**A target bulk modulus among crystals that contain carbon**

Among 9 crystals that contain carbon, which reaches a bulk modulus of 156.0 GPa to within 7.0 GPa? Calculations with UPET at the PET-OMAD-S level, one crystal at a time, decide it. The volume per atom of each candidate is known from earlier calculations and listed below.

```
candidate    structure  volume per atom (Å³)
Ti3Al2W3C4        P3m1                12.014
Nb6WP5C2          P3m1                14.064
TaNbC2             R3m                13.813
Ta5WC6            Cmmm                10.831
Sc3SnC           Pm-3m                17.974
Pb4CCl4         I4/mmm                24.357
Ti2VCN2         I4/mmm                 9.159
HfTaC2            R-3m                11.503
Ta4Nb2AsPC4         Cm                13.962
```

Earlier results show that, for crystals that contain carbon, the bulk modulus is mostly lower when the volume per atom is larger. This guides which candidate comes next.

1. The search begins with HfTaC2, at 268.3 GPa.
2. Above the target, hence Sc3SnC next, whose volume per atom of 17.974 Å³ is larger. Result: 103.2 GPa.
3. Too low. Next is Nb6WP5C2, with the smaller volume per atom of 14.064 Å³, giving 210.5 GPa.

No untried candidate has a volume per atom between 14.064 Å³ and 17.974 Å³, the range indicated by the results and the search rule. The search therefore ends after three runs without a match, with Sc3SnC closest at 103.2 GPa.